### Screening crystals that contain tin by volume per atom

There are 11 crystals that contain tin to choose from. We want one with a volume per atom of 20.288 Å³, give or take 0.500 Å³. We calculate one candidate at a time with PBEsol in VASP.

For each candidate, the mean atomic mass is known in advance. The values are listed here.

```
candidate    structure  mean atomic mass (u)
MgCo6Sn6        P6/mmm                  83.9
Zn4Sn4SbP7          P1                  67.2
InAuSn          P4/nmm                 143.5
ZnSn2Pb3Se6       P4mm                 116.5
BeAg2SnSe4       I-42m                  82.4
Si3SnC4          P-43m                  31.4
Hg6Sn2TeSe7         Pm                 132.6
ZnSnPb3S5         I4mm                  96.6
NiCuAg4Sn2       P-4m2                  98.9
Mg2HfSnO6           R3                  44.2
GeSn4C5            R3m                  60.8
```

Among crystals that contain tin, a higher mean atomic mass mostly goes with a larger volume per atom. This is known from earlier results. It guided my choice.

The search begins with ZnSnPb3S5. Its volume per atom is 23.998 Å³.

Since the result is too high, we look for a lower mean atomic mass. Zn4Sn4SbP7 has 67.2 u. Its result is 23.270 Å³.

This is too high. So we pick a crystal with a lower mean atomic mass: Mg2HfSnO6, with 44.2 u. It gives 11.351 Å³.

The last two results give a linear estimate of about 61.4 u for the mean atomic mass. Among those left, GeSn4C5 is nearest, at 60.8 u. It gives 15.560 Å³.

The closest result was Zn4Sn4SbP7's, at 23.270 Å³. It is still outside the range where the wanted crystal should be. That range is 60.8 u to 67.2 u for the mean atomic mass, based on the results so far and the search rule. No untried candidate falls inside it, so the search ends here.